## Matching a target elastic constant C44 within a set of crystals of space group R3

The question here is which of 10 crystals of space group R3 has an elastic constant C44 of 65 GPa, within 2 GPa, where the elastic constant C44 is calculated with PET-OMat-S in UPET one candidate at a time.

For each candidate, the volume per atom is known from earlier work, and the table below summarises it.

| candidate | volume per atom (Å³) |
|---|---|
| TiCr3O6 | 10.53 |
| Co6NiPdSi8 | 11.31 |
| Pd4Se3S5 | 18.72 |
| ScIn3O6 | 12.95 |
| Co3PdPt3 | 13.77 |
| Li2IrMoO6 | 10.24 |
| Ir3RuSn4 | 17.79 |
| CrCuSn2O6 | 11.81 |
| AlFe2SbO6 | 10.72 |
| ZrFe2PbO6 | 12.49 |

To pick candidates, we rely on what earlier results for crystals of space group R3 show: those with a larger volume per atom mostly have a lower elastic constant C44.

The first candidate is ScIn3O6, and its elastic constant C44 comes out as 62 GPa. Below target. The next choice is ZrFe2PbO6, with a smaller volume per atom of 12.49 Å³. Its result is 43 GPa. With ZrFe2PbO6 the value moved the wrong way, so factors other than the volume per atom must play a part. The search goes on. Because the result is too low, we choose Li2IrMoO6 next, whose volume per atom of 10.24 Å³ is smaller. Its value is 128 GPa. Fitting a straight line through the two most recent results gives a volume per atom of about 11.91 Å³, and the nearest remaining candidate, CrCuSn2O6 at 11.81 Å³, yields 64 GPa. This crystal therefore fulfils the search, which ends after four runs.